### Screening crystals of two elements by elastic constant C44

The search covers 12 crystals of two elements. Target: an elastic constant C44 of 100 GPa, within 3 GPa. Each candidate is calculated in turn, with PBE in Quantum ESPRESSO 7.5. Earlier calculations supply the mean nearest-neighbour distance for each candidate. The table below gives them.

| candidate | structure | mean nearest-neighbour distance (Å) |
|---|---|---|
| LaSn3 | Cu3Au type | 3.404 |
| NiO | R-3m | 2.096 |
| CrN | rock salt | 2.074 |
| LiCu | CsCl type | 2.549 |
| PbS | rock salt | 3.001 |
| SiGe3 | P-4m2 | 2.446 |
| Si9Sn | I-4 | 2.390 |
| MnPd | P4/mmm | 2.717 |
| GaP | R-3m | 2.311 |
| VB | rock salt | 2.140 |
| BN | wurtzite | 1.567 |
| Fe3Pd | Cu3Au type | 2.639 |

For crystals of two elements, mean nearest-neighbour distance and elastic constant C44 tend to move in opposite directions. Earlier results show a larger mean nearest-neighbour distance mostly paired with a lower elastic constant C44. This steers the choice.

Candidate one is SiGe3. Result: 62 GPa. The result falls short of the target. So the search moves to a smaller mean nearest-neighbour distance, picking VB (2.140 Å). The result is 101 GPa. The result matches 100 GPa. This crystal is the answer.